The question is at which biaxial strain in the (100) plane the volume per atom of NbBiSe4 (P2/m) reaches 25.958 Å³, within 0.090 Å³. Calculations with PBE+D3(BJ) in VASP answer it. The available runs are limited to 0, +1.5, +3 and +4.5 %.

The search starts at 0 %. This gives 24.817 Å³. The result so far is too low. Since stretching a crystal usually gives it more volume, the next setting is +3 %. It gives 25.779 Å³. The last step went the right way, but not far enough. The next run is at +4.5 %, further on. It gives 26.252 Å³. The best available setting is +3 %, with 25.779 Å³. It is not within the tolerance of the target, 25.958 Å³. The target falls between the results of the neighbouring settings +3 % and +4.5 %. Interpolating linearly between them gives about +3.6 %.